We search 10 films with (100) faces that contain oxygen for a work function of 4.09 eV, within 0.10 eV, and calculate the work function for one candidate at a time with PBE in the unnamed code. From earlier calculations, I already know the mean nearest-neighbour distance of every candidate:

```
candidate       crystal structure                    film  mean nearest-neighbour distance (Å)
Nd2CuO4(100)               I4/mmm                   3.9 Å                               2.0948
HfNbO4(100)                  Pmmn                   3.6 Å                               1.9825
Sr2NiMoO6(100)               I4/m                   8.4 Å                               1.9895
WO2(100)                   rutile                  10.0 Å                               1.9385
TiWO4(100)                P-42_1m                   9.6 Å                               1.8987
Y2BiO2(100)                I4/mmm                   9.7 Å                               2.4016
VO2(100)                 P4_2/mnm                  13.7 Å                               1.8599
In3Cu5O4(100)                  P2                   9.0 Å                               1.9743
TaWO4(100)                P-42_1m                   5.0 Å                               1.9145
CaCoCu4O6(100)                  –  8 Å, Ca at the surface                               1.9225
```

Earlier results show a trend for films with (100) faces that contain oxygen. When their mean nearest-neighbour distance is larger, their work function is mostly smaller, so I let this guide the choice. Our first calculation treats TaWO4(100) and gives a work function of 4.99 eV. To bring the result down, we look for a crystal with a larger mean nearest-neighbour distance. Nd2CuO4(100), at 2.0948 Å, gives 4.12 eV. That is close enough to 4.09 eV, and the search ends with this crystal.